Selecting from crystals that contain scandium by volume per atom

Using VASP with PBE, we calculate the volume per atom of 12 crystals that contain scandium, one at a time, until one reaches 14.4 Å³ within 0.6 Å³.

The candidates and their known mean atomic mass are as follows.

```
candidate             mean atomic mass (u)
ScFe5Sn2C2 (I4/mmm)                  58.56
Sc3Mn2Sn7 (Cmmm)                     89.64
Sc3AlGa2N6 (C2/m)                    32.11
Sc2PBr2Cl (Pmmm)                     52.69
ScIn3N4 (Pm)                         55.68
Sc3AlN4 (I4/mmm)                     27.23
Ba2ScNbO6 (Fm-3m)                    50.85
ScGaCu2O4 (P2/m)                     38.22
SmScNi2Pb (P4_2/mnm)                103.98
Sc5AlN6 (R3)                         27.98
ScPb2SbO6 (Imm2)                     67.71
LuScTa2Se8 (Cm)                     101.13
```

Since earlier results for crystals that contain scandium mostly pair a higher mean atomic mass with a larger volume per atom, we choose candidates accordingly.

1. Starting with SmScNi2Pb, we obtain a volume per atom of 19.6 Å³.
2. The result is above the target. Next is Sc3Mn2Sn7, with a lower mean atomic mass of 89.64 u, giving 23.4 Å³.
3. The result for Sc3Mn2Sn7 breaks the rule of thumb, a reminder that the mean atomic mass is not the only factor. The search continues. To bring the value down, the search moves to a lower mean atomic mass and takes Ba2ScNbO6 (50.85 u), which gives 14.2 Å³.

With this result the crystal meets the target of 14.4 Å³, and we stop after three runs.